The aim is to find the biaxial strain in the (100) plane at which In4Ag2Sn (I4mm) has a volume per atom of 23.24 Å³, to within 0.02 Å³. Calculations use PBEsol in VASP. Runs are possible only at 0, +0.8, +1.6 and +2.4 %.

At 0 %, the first run gives 22.77 Å³. The current result is too low. It is known that stretching a crystal usually gives it more volume. This points to +1.6 %, which gives 23.07 Å³. A linear estimate from the last two runs puts the target near +2.51 %. We run at +2.4 %, the closest setting, and get 23.25 Å³. The result meets the target of 23.24 Å³ within the tolerance. The search ends after three runs.